To find which of 13 crystals that contain tungsten has a formation energy of -0.57 eV/atom within 0.03 eV/atom, we run rev-vdW-DF2 calculations in VASP 6.6.1, one candidate at a time.

The table below summarizes what earlier calculations give for the volume per atom of each candidate.

| candidate | structure | volume per atom (Å³) |
|---|---|---|
| WMoTe4 | P-3m1 | 25.4 |
| WMo2Se6 | P3m1 | 20.6 |
| CrWSb2Cl2 | P-6m2 | 22.3 |
| WMo3Te4S4 | Pm | 21.8 |
| ReWO6 | Pmma | 12.5 |
| NbWTe3S | P3m1 | 23.9 |
| WMoSe4 | P-3m1 | 20.5 |
| VW2MoS8 | Imm2 | 17.6 |
| W2Te3Se | P3m1 | 24.2 |
| WSnSe4 | P3m1 | 23.6 |
| WMoSe4 | Amm2 | 20.6 |
| NbW3S8 | Pm | 18.4 |
| WMo3Te7Se | Pm | 25.1 |

The choice is guided by earlier results for crystals that contain tungsten: those whose volume per atom is larger mostly have a formation energy that is higher. Starting with W2Te3Se, the calculation gives -0.16 eV/atom. With the result above the target, we try WMo2Se6, whose volume per atom of 20.6 Å³ is smaller. Its result is -0.64 eV/atom. The value falls short, so we move to CrWSb2Cl2, with a larger volume per atom of 22.3 Å³, and obtain -0.16 eV/atom. Too high, so a smaller volume per atom is called for. The next choice is WMo3Te4S4, at 21.8 Å³, and it yields -0.57 eV/atom. This crystal fits the target of -0.57 eV/atom, which ends the search.